With r2SCAN in GPAW, 11 crystals that contain zinc are calculated one at a time until a band gap within 0.07 eV of 1.76 eV is found. Structural relaxation preceded these calculations and was done with PBE.

Below is the known mean atomic mass of every candidate.

| candidate | mean atomic mass (u) |
|---|---|
| CaZnF4 (I4_1/a) | 30 |
| ZnGeN2 (R3m) | 42 |
| ZnCdSe2 (P-4m2) | 84 |
| Zn3Se2S (P3m1) | 64 |
| Zn6TeSe4S (P3m1) | 72 |
| ScZn2Ru (Heusler) | 69 |
| Hf2Zn (I4/mmm) | 141 |
| ZnTe (zinc blende) | 96 |
| MgZnCd2Se2S2 (Fmm2) | 67 |
| ZnCo3F8 (P2/m) | 33 |
| ScZn4InO7 (P6_3/mmc) | 41 |

For crystals that contain zinc, previous results show that the band gap is mostly smaller where the mean atomic mass is higher. The next candidate is chosen with this in mind.

ZnCdSe2 is calculated first, giving a band gap of 1.19 eV. This is too low, so a crystal with a lower mean atomic mass is taken next: Zn6TeSe4S, with 72 u. It gives 0.83 eV. The result for Zn6TeSe4S moved away from the target, contrary to the working rule, so the mean atomic mass is not all that counts. The search continues. Since the value lies below the target, Zn3Se2S is chosen for its lower mean atomic mass of 64 u. Its result is 1.80 eV. This is the crystal that was sought, and the search ends.